This section looks for a crystal among 12 crystals that contain oxygen whose minimum direct gap is 5.0 eV, give or take 0.2 eV. Candidates are calculated one by one with MS2 in VASP. All calculations start from structures that had already been relaxed with PBEsol. Each candidate's mean atomic mass is known in advance, as the following table shows.

| candidate | structure | mean atomic mass (u) |
|---|---|---|
| SiGeO4 | P2 | 27.45 |
| YTaGe2O6 | Fm-3m | 51.11 |
| MgTa2O6 | P4_2/mnm | 53.58 |
| PbTiO3 | cubic perovskite | 60.61 |
| SnO2 | rutile | 50.24 |
| Zr3N2O3 | Cmcm | 43.71 |
| VAlO4 | I4_1/a | 23.65 |
| Sc2Ti2O7 | Fd-3m | 27.06 |
| Cd2GeSnO6 | R3 | 51.22 |
| YOF | R-3m | 41.30 |
| TiSi3O8 | C2 | 21.68 |
| YAgSeO | R3m | 72.94 |

Earlier results for crystals that contain oxygen show that those with a higher mean atomic mass mostly have a smaller minimum direct gap, which helps guide the choice here. The first candidate is PbTiO3, with a minimum direct gap of 1.9 eV. With the result below the target, we try SiGeO4, whose mean atomic mass of 27.45 u is lower. Its result is 4.5 eV. The last result is too low, which points to a crystal with a lower mean atomic mass. For TiSi3O8, with 21.68 u, we get 4.9 eV. This crystal fits the target of 5.0 eV, which ends the search.